### The biaxial strain in the (001) plane at which Si2GeSn3N8 (C2) reaches the wanted minimum direct gap

For Si2GeSn3N8 (C2), we want a minimum direct gap of 1.23 eV (within 0.01 eV) and ask which biaxial strain in the (001) plane gives it. Calculations with PBEsol in Quantum ESPRESSO were used to find out. The runs were limited to -1.5, -0.75, 0, +0.75 and +1.5 %, so no other settings were available to us.

The run at +1.5 % comes out at 1.14 eV. The value from the first run, at the extreme setting, was too low. With only one direction left to go, we moved on to +0.75 %. This run gave 1.19 eV.

Following a straight line through the two latest points, the target should be at roughly +0.15 %. At 0 %, the closest setting available, we get 1.23 eV. This is close enough to 1.23 eV, and we are done after three runs.